The question for Cs2GaAgCl6 (P-3m1) is which strain along [0001] under uniaxial stress puts its band gap at 2.432 eV, allowing 0.006 eV either way. We find out with PW91 calculations in Quantum ESPRESSO 7.5. The calculations start from structures that had already been relaxed with PBE. Only the settings 0, +0.8, +1.6 and +2.4 % were available for the calculations.

The first run, at 0 %, gives 2.351 eV. With the first run at an extreme setting and its value too low, every remaining setting lies on one side of it. Of these, we take +0.8 % next, and it gives 2.392 eV. Drawing a straight line through the last two results, we expect the target at about +1.58 %. The nearest setting we can use is +1.6 %. It gives 2.431 eV. Since the result now agrees with the target within the tolerance, no further runs are needed.